For SiGe4Sn3 (R3), we search for the biaxial strain in the (0001) plane that gives a mean nearest-neighbour distance of 2.5201 Å within 0.0007 Å. The runs use GFN1-xTB in tblite. Calculations are available only at -1, 0, +1 and +2 %.

Run one uses 0 % and gives 2.5286 Å.

So far the value is too high. The next setting is −1 %, chosen because stretching a crystal usually moves its atoms apart. It gives 2.5205 Å. This is within the tolerance of the target, so the search stops.